Finding the biaxial strain in the (001) plane that gives Zr5HfN6 (Cm) a chosen volume per atom

At what biaxial strain in the (001) plane does the volume per atom of Zr5HfN6 (Cm) come to 11.362 Å³, within 0.020 Å³? I answered this with PBEsol calculations in VASP. Only a fixed set of settings was available for the calculations, namely -2.4, -1.6, -0.8 and 0 %, so the answer has to be one of these.

The first run, at 0 %, gives 11.723 Å³. It is known that stretching a crystal usually gives it more volume. As the result up to this point was too high, this pointed towards -0.8 %, which gave 11.602 Å³. The last two runs, joined by a straight line, point to about -2.39 %. At -2.4 %, the closest setting to that, the value is 11.362 Å³. The result is within the tolerance of the target, so the search finished after three runs.